# Screening crystals of space group Fm-3m for a wanted value of density

The task is to pick from 10 crystals of space group Fm-3m one whose density is 10.41 g/cm³, to within 0.30 g/cm³. I run r2SCAN calculations in the unnamed code for one candidate after another. The mean atomic mass of each candidate is already known and listed below.

```
candidate  mean atomic mass (u)
Ba2ZrSnO6                    58
Sr2MgReS6                    58
Ba2InOsO6                    68
InAu6Sn                     177
Ca6AuSiN2                    49
LaH3                         35
TiRh7                        96
Ba2AlOsO6                    59
Mg2Sc6N                      37
Ba2GaOsO6                    63
```

In earlier results for crystals of space group Fm-3m, the density is mostly higher when the mean atomic mass is higher. This tells me which candidate to try. The first candidate is Mg2Sc6N. Its density is 2.89 g/cm³. The value is too low, so the next candidate is TiRh7, with a higher mean atomic mass of 96 u. It yields 11.55 g/cm³. The result is above the target. Next I try Ba2InOsO6, whose mean atomic mass is lower (68 u), and obtain 8.03 g/cm³. I made three runs in total. Taken together with the guiding rule, they narrow the mean atomic mass of the wanted crystal to the range between 68 u and 96 u. Among the candidates still untried, none has a mean atomic mass there, so I end the search without a result. The closest value was 11.55 g/cm³, for TiRh7.